I search 12 crystals of space group R3m for a minimum direct gap of 1.76 eV ± 0.05 eV, calculating one candidate after another with revTPSS in VASP 6.6.1. The geometries come from an earlier relaxation with PBE. Below, I list the known mean atomic mass of every candidate.

```
candidate    mean atomic mass (u)
RbK3SeO4                     38.4
Mg2ZnCdO4                    36.3
Zn3GaInO6                    43.3
SiGe3                        61.5
Sc3GaInN5                    38.9
Al4SbAs2P                    51.3
ZnCd3Se3S                    83.9
Cd2SeS                       84.0
Si2GeN4                      26.4
Mg2Zn3Se2S3                  49.9
Ga3InP4                      56.0
Si9Ge5                       44.0
```

I rely on a trend from earlier results for crystals of space group R3m: those whose mean atomic mass is higher mostly have a minimum direct gap that is smaller.

Starting with RbK3SeO4, I obtain 1.92 eV. That is too high, so I turn to a crystal with a higher mean atomic mass: Zn3GaInO6, at 43.3 u. It gives 0.93 eV. A linear estimate places the target at about 39.2 u in mean atomic mass. Among the remaining crystals, Sc3GaInN5 (38.9 u) is nearest. Its result is 1.78 eV. This crystal meets the target, which ends the search after three runs.